**Following the mean nearest-neighbour distance of In2CdS4 (Ama2) as the share of In replaced by Ga changes, up to the target value**

The question here is at which share of In replaced by Ga the mean nearest-neighbour distance of In2CdS4 (Ama2) reaches 2.31 Å, within 0.01 Å, and we answer it with PBEsol calculations in GPAW. We're limited here, because the only settings available for a run are 0, 25, 50, 75 and 100 %.

First we try 50 %. That gives 2.34 Å. That's above the target. Since one run can't tell us the direction, we add a run at 75 %, which gives 2.33 Å. Since the last step went the right way without reaching the target, 100 % is next, and it gives 2.31 Å. That meets the target. At 100 % we have 2.31 Å, and it took three runs to get there.